Which of these 11 crystals that contain bromine has a band gap of 3.106 eV, within 0.100 eV? I calculated the band gap with HSE06 in Quantum ESPRESSO, one candidate at a time. I used structures that had already been relaxed with PBE.

This table gives the mean atomic mass of each candidate, known before the search.

| candidate | structure | mean atomic mass (u) |
|---|---|---|
| NaBr | rock salt | 51.4 |
| YBr3 | ReO3 type | 82.2 |
| CsKBr2 | R-3m | 83.0 |
| TiBrCl | P4/nmm | 54.4 |
| LiBr | rock salt | 43.4 |
| Na3BrCl2 | P-6m2 | 36.6 |
| ScAlBr4Cl2 | P-1 | 57.8 |
| K3BrCl2 | P-6m2 | 44.7 |
| Ag3BrCl2 | P-6m2 | 79.1 |
| ScAlBr6 | R-3 | 68.9 |
| Li3BrCl2 | P-6m2 | 28.6 |

The choice follows a trend seen earlier among crystals that contain bromine, where a higher mean atomic mass mostly goes with a smaller band gap. I began with Ag3BrCl2 and got 2.056 eV. Below the target, so I went to a lower mean atomic mass. ScAlBr6 (68.9 u) gives 3.152 eV. This crystal is the match, and the search is finished after two runs.